## Finding the biaxial strain in the (0001) plane that gives WMoSe2S2 (P-6m2) the wanted band gap

The question here is at which biaxial strain in the (0001) plane the band gap of WMoSe2S2 (P-6m2) reaches 1.36 eV, within 0.02 eV. I answer it with calculations using GFN1-xTB in tblite 0.8.0. Runs are possible only at the following settings: -0.75, 0, +0.75 and +1.5 %.

At -0.75 % the result is 1.42 eV. The starting point was the extreme setting, and the value it produced was too high. Because no setting lies further out, the remaining candidates are all on one side. Running +0.75 % gives 1.21 eV. Linearly, the last two runs point to about -0.32 %. The run at 0 %, as close as the settings allow, gives 1.35 eV. This meets the target of 1.36 eV within the tolerance, which ends the search.